The search covers 10 crystals that contain sulfur. Its aim is a density of 3.518 g/cm³, within 0.100 g/cm³. Each step is one calculation with PBE in VASP.

For each candidate, the mean atomic mass is known in advance:

```
candidate,structure,mean atomic mass (u)
Mg3CdS4,I4/mmm,39.2
BiAsS,P4/nmm,105.3
ZnCd3SO,P6mm,75.1
CsBe3S3,Pm-3n,36.6
Zr2S5,Pmm2,49.0
MgBe2S3,P4/mmm,23.1
LiS2,fluorite,23.7
Cs2S,Pnma,99.3
GaSn4S3,P4/mmm,80.1
SiSbS3,cubic perovskite,49.2
```

For crystals that contain sulfur, the mean atomic mass and the density tend to rise together. A higher mean atomic mass usually means a higher density. The search uses this pattern. The calculation for BiAsS comes first. Its density is 6.652 g/cm³. The value is too high. The search moves to a lower mean atomic mass. For Mg3CdS4, with 39.2 u, the result is 3.490 g/cm³. This crystal is the one that was looked for.